# A search over crystals that contain aluminium for a chosen volume per atom

Which of 13 crystals that contain aluminium has a volume per atom of 25.0 Å³, give or take 0.7 Å³? To answer this, we calculate the volume per atom of one candidate after another, using SevenNet-l3i5+D3(BJ) in SevenNet. The mean atomic mass of every candidate is known in advance and is given in the following table.

| candidate | mean atomic mass (u) |
|---|---|
| AlSb (wurtzite) | 74.4 |
| LaAl2BiO6 (P4_2/mcm) | 49.8 |
| ScAl5N6 (R3) | 22.0 |
| AlGaBi2O6 (R3) | 61.1 |
| AlInSbAs (R3m) | 84.6 |
| Al4As3P (P3m1) | 45.5 |
| Al4Te2SeS (P3m1) | 59.3 |
| Al3InAs4 (Amm2) | 61.9 |
| ScAlO3 (R3m) | 24.0 |
| InAlN2 (Pmn2_1) | 42.5 |
| Ga3AlN4 (Pm) | 36.5 |
| Rb2NaAlF6 (Fm-3m) | 33.5 |
| Al3In5As4P4 (Cm) | 67.4 |

For crystals that contain aluminium, earlier results suggest that a higher mean atomic mass mostly goes with a larger volume per atom. This trend helps us decide which candidate to try next.

1. The first candidate is LaAl2BiO6, and the calculation gives 10.8 Å³.
2. Because the value is below the target, we look for a higher mean atomic mass and take AlInSbAs (84.6 u). Its result is 28.9 Å³.
3. From the last two results, a linear estimate gives a mean atomic mass of roughly 77.1 u. Among the candidates left, AlSb is nearest with 74.4 u. The result is 29.2 Å³.
4. The result for AlSb moved away from the target, against the rule of thumb, so the mean atomic mass is not all that counts. We continue the search. Since we are above the target, the next candidate should have a lower mean atomic mass. We choose Al3InAs4, whose mean atomic mass is 61.9 u, and get 24.2 Å³.
5. That falls short of the target, so we move to Al3In5As4P4, which has a higher mean atomic mass of 67.4 u. The calculation gives 24.8 Å³.

The search among the crystals is complete, since this one meets the target of 25.0 Å³.